**The minimum direct gap of V2O5 (Pmmn) as a function of pressure**

To pin down the pressure at which V2O5 (Pmmn) had a minimum direct gap of 2.114 eV, within 0.005 eV, a series of PBE+D3(BJ) runs was made in the unnamed plane-wave code. Only a fixed set of settings was available for the simulations: 0, 0.5, 1 and 2 GPa.

At 2 GPa, the starting point, the result was 2.025 eV. Since the first run, at one end of the settings, had landed too low, the remaining candidates all lay on one side of it. The calculation at 0.5 GPa followed and returned 2.084 eV. According to a linear estimate from the last two points, the target lay at about -0.26 GPa. The run at 0 GPa, the nearest setting, gave 2.115 eV. That settled it. The result lay within the tolerance, and three runs had been enough.